### Locating a target density among crystals of space group Cm

Among 10 crystals of space group Cm, one with a density of 5.847 g/cm³ to within 0.050 g/cm³ is sought. Each candidate in turn is calculated with Stillinger-Weber in LAMMPS.

For all candidates, the mean atomic mass is known beforehand. It is listed below.

```
candidate	mean atomic mass (u)
Zn7HgSe2S6	63.0
Cd4Te2SeS	102.0
Zn2Cd2HgSe3S2	85.7
Zn5SeS4	53.4
Cd4HgTe5	128.8
Cd2TeS	96.1
Zn7Hg2Te6S3	95.6
ZnCd4Te5	115.3
Cd4HgSe5	104.5
Cd4HgS5	81.1
```

For crystals of space group Cm, previous results indicate that the density is mostly higher where the mean atomic mass is higher. The search uses this to select candidates.

The calculation for the first candidate, Zn7Hg2Te6S3, yields 5.990 g/cm³. Since the value is too high, Zn2Cd2HgSe3S2 is chosen next for its lower mean atomic mass of 85.7 u. It yields 5.802 g/cm³. With this result the search is complete after two runs, and this crystal is the one sought.